We're looking among 10 crystals of space group R-3m for one with a transverse speed of sound of 3.784 km/s, give or take 0.070 km/s. Each candidate is calculated with SevenNet-0 in SevenNet, one after the other. We can start from what earlier calculations tell us, namely the volume per atom of each candidate:

```
candidate,volume per atom (Å³)
BaZrN2,16.3
Mg2ZnCdO4,10.8
Nb2Mn3Mo,14.5
Al2Tl2SO3,20.0
ScTaC2,12.1
Eu2SeO,22.3
Zr2CO,12.7
Zn2AlIn3O8,12.4
GaIn3H12,15.2
Zn2Al3GaO8,10.0
```

The choice is guided by earlier results for crystals of space group R-3m, in which a larger volume per atom mostly came with a lower transverse speed of sound.

The first candidate is Zn2Al3GaO8, which gives 4.132 km/s.

We're over the target, so the next candidate should have a larger volume per atom. ScTaC2 has 12.1 Å³, and it comes out at 3.766 km/s.

Since the result is within the tolerance of the target value, this is the crystal we wanted.